The goal is a density of 8.44 g/cm³ for Bi3Te2Se (P3m1), give or take 0.01 g/cm³. The question is what biaxial strain in the (0001) plane gets there. We use LDA calculations in CP2K to find out. Runs were possible at a fixed set of settings only. These were -1, -0.5, 0, +0.5 and +1 %.

The first run is at 0 %. It gives 8.48 g/cm³. The search tries +0.5 % next and gets 8.44 g/cm³. The reason for this choice is simple. The value was too high, and stretching a crystal usually lowers its density. That meets the target of 8.44 g/cm³, so the search is over.